Which of 13 crystals of four elements has a band gap of 2.2 eV, within 0.1 eV? This is found by calculations with PBEsol in GPAW, one candidate at a time.

Earlier work provides formation energy for each candidate, as listed in the following table.

| candidate | structure | formation energy (eV/atom) |
|---|---|---|
| InCd2AuSe4 | I-42m | -0.409 |
| ZnCdGeO4 | Pmc2_1 | -1.451 |
| CaMnIrP2 | I-4m2 | -0.870 |
| Ca2RuSnO6 | I4/m | -2.019 |
| BaTi2PbO6 | Amm2 | -2.771 |
| NaInPI | R3m | -0.583 |
| Si10GeSn4C | Cm | 0.264 |
| K2PtI3Br | Amm2 | -1.102 |
| K2CaC2O6 | R-3m | -2.085 |
| MgCoAsCl | P3m1 | -0.037 |
| BaPb3S4O12 | Pm | -1.566 |
| Cs3RbBa4I12 | Pm | -1.908 |
| Zn2SiSnO6 | R-3 | -1.828 |

Earlier results for crystals of four elements show that those with a higher formation energy mostly have a smaller band gap. This is used to guide the choice. The search begins with K2PtI3Br. It gives 1.1 eV. The result is too low. A lower formation energy is therefore sought. Zn2SiSnO6 is chosen (-1.828 eV/atom), and it gives 2.3 eV. With this crystal, the search is complete after two runs.